# Reaching a wanted lattice parameter a in Zn2CdHg3O6 (P3m1): a scan of the pressure

Using r2SCAN in GPAW 26.7.0, we search for the pressure that gives Zn2CdHg3O6 (P3m1) a lattice parameter a of 3.284 Å, within 0.009 Å. The choice is limited to 0, 3, 6, 9 and 12 GPa, because runs were possible only at these settings.

Starting at 0 GPa gives a value of 3.416 Å. Up to this point the value was too high. It is known that pressure usually shortens the lattice parameters, so the search moved to 6 GPa and obtained 3.311 Å. This moved toward the target without reaching it, so we go further to 12 GPa, which gives 3.223 Å. A linear estimate based on the last two runs points to about 7.8 GPa. We therefore run at 9 GPa, the closest available setting, and obtain 3.266 Å. No available setting meets the target. The results for 6 GPa and 9 GPa enclose 3.284 Å, yet both lie outside the tolerance. Of these, 9 GPa comes closest with 3.266 Å. Interpolating in a straight line gives about 7.8 GPa for the setting that would match.